Among 8 crystals of space group R-3m, I looked for one with an effective electron mass of 0.25 mₑ within 0.02 mₑ, calculating the effective electron mass with PBE+D3 in CP2K for one candidate at a time. Earlier calculations provide the band gap for each of the candidates. These values are collected in the table below.

```
candidate	band gap (eV)
SrCaI2F2	3.4
NaAgF2	1.4
MgGa2N2	1.5
K4HgAs2	0.8
LiSbSe2	0.6
LiSbTe2	0.5
LiSbS2	1.0
Cs2ClF	4.8
```

Within crystals of space group R-3m, earlier calculations show that the effective electron mass mostly rises together with the band gap, such that a larger band gap means a larger effective electron mass. The search followed this trend.

1. The first candidate was NaAgF2, for which I obtained an effective electron mass of 0.55 mₑ.
2. This is too high, so I turned to a crystal with a smaller band gap: LiSbTe2, whose band gap is 0.5 eV. It gave 0.12 mₑ.
3. A linear estimate from the last two results places the target near a band gap of 0.8 eV. The nearest remaining candidate is K4HgAs2, with 0.8 eV, which gave 0.25 mₑ.

This agrees with 0.25 mₑ within the tolerance, so no further candidates needed to be examined.